Finding the biaxial strain in the (001) plane at which GeO2 (rutile) has a desired band gap

To establish the biaxial strain in the (001) plane at which the band gap of GeO2 (rutile) equaled 1.664 eV to within 0.009 eV, a series of PBEsol calculations was run in FLEUR. Only the settings -1, -0.5, 0, +0.5 and +1 % were available for the calculations.

The starting point was 0 %, with a result of 1.565 eV. With the value below the target and only one run available, the direction was unknown. A second run at +1 % gave 1.478 eV.

A linear estimate based on the last two runs gave about -1.14 %, and the next calculation was made at the nearest setting, -1 %. It gave 1.661 eV. The result was accordingly accepted as matching the target of 1.664 eV, and the search was stopped.